# Search over pressure for a wanted minimum direct gap of ZnH6C2 (P2_1/c)

For ZnH6C2 (P2_1/c), the pressure was sought at which the minimum direct gap equalled 4.884 eV to within 0.009 eV. The runs used r2SCAN+D3(BJ) in the unnamed plane-wave code. Calculations could be carried out only at 0, 0.5, 1 and 2 GPa.

The search began at 0 GPa, which gave 4.924 eV. A value that was too high came from the first run, which had used the setting at the end of the range. The search therefore continued with 1 GPa on the only side left, and this run gave 4.846 eV. Following a straight line through the last two points, the target was expected at about 0.51 GPa. The next run, at 0.5 GPa, gave 4.883 eV. The tolerance was met at this point, and the search ended.

For reference, the runs described above are listed below in the order in which they were made.

```
pressure (GPa)  minimum direct gap (eV)
0                                 4.924
1                                 4.846
0.5                               4.883
```